### Finding the share of Br replaced by I that gives LiBr (rock salt) a chosen mean nearest-neighbour distance

The question here is at which share of Br replaced by I the mean nearest-neighbour distance of LiBr (rock salt) reaches 2.776 Å, to within 0.010 Å. We answer it with PET-OMAD-S calculations in UPET. Only a fixed set of settings is available for the runs, namely 0, 25, 50, 75 and 100 %.

Our first calculation is at 0 %. The result is 2.705 Å. With the starting setting at one extreme and its result too low, the remaining options all lay in one direction. Following that direction, 50 % was run next and gave 2.828 Å.

A straight line through the last two runs reaches the target at about 29 %. The nearest available setting is 25 %, which gives 2.779 Å. This meets the target within the tolerance, and the search stops here. All together, three runs were made.